# Finding the pressure that gives Cd3Hg3Te5S (Pmmm) a chosen lattice parameter b

We want to find the pressure at which Cd3Hg3Te5S (Pmmm) has a lattice parameter b of 6.048 Å, give or take 0.010 Å. To find it, we run SevenNet-l3i5 calculations in SevenNet 0.13.0. The available settings are limited to 0, 1.5, 3 and 6 GPa.

The first run, at 0 GPa, gives 6.116 Å.

Our current value is too high, and pressure usually shortens the lattice parameters. The search therefore moves to 1.5 GPa, which gives 6.050 Å.

That does it: 1.5 GPa gives 6.050 Å, close enough to the target of 6.048 Å. In all, we made two runs.